The question is which pressure gives WSnO5 (I4mm) a change in volume per atom of −5.3 %, allowing a deviation of 0.9 %. I answer it with SevenNet, at the SevenNet-0 level. For this question I am restricted to runs at 5, 10, 15 and 20 GPa.

I start at 10 GPa and obtain −11.7 %.

Too low. To find the direction I need a second point, and at 20 GPa I obtain −23.3 %.

The linear estimate through the last two points is 4.5 GPa. Taking the nearest available setting, 5 GPa, I obtain −5.6 %.

With this value inside the tolerance, the search is complete after three runs.

All runs mentioned above appear in the following table in the order of their making.

| pressure (GPa) | change in volume (%) |
|---|---|
| 10 | −11.7 |
| 20 | −23.3 |
| 5 | −5.6 |